Among 11 crystals of space group P3m1, we want one whose elastic constant C12 comes to 111 GPa, within 3 GPa. The calculations use PET-OMAD-S in UPET 0.3.1, one candidate at a time.

From earlier calculations we already know the mean nearest-neighbour distance of each candidate. Here they are:

```
candidate  mean nearest-neighbour distance (Å)
Ga6AsPN4                                2.0316
MgAl2GeC                                2.2742
TaW2Mo3N6                               1.9673
AlGa7Sb8                                2.6449
AlBiAsP                                 2.5070
AlIn4BP6                                2.3700
ZnHgSeS                                 2.4416
In6As5P                                 2.6128
AlIn2As3                                2.5429
TaNbSi2C4                               1.9538
TaWGe                                   2.6600
```

Here is a helpful pattern from earlier results: among crystals of space group P3m1, the elastic constant C12 mostly falls as the mean nearest-neighbour distance rises. So we let the mean nearest-neighbour distance guide our choice. First we calculate AlBiAsP and get an elastic constant C12 of 29 GPa. To bring the value up, we go to a crystal with a smaller mean nearest-neighbour distance: Ga6AsPN4, at 2.0316 Å. This gives 84 GPa. We are below the target, which points to a smaller mean nearest-neighbour distance. The next candidate is TaNbSi2C4, with a mean nearest-neighbour distance of 1.9538 Å, and it gives 111 GPa. So this is the crystal we were looking for, and the search stops here after three runs.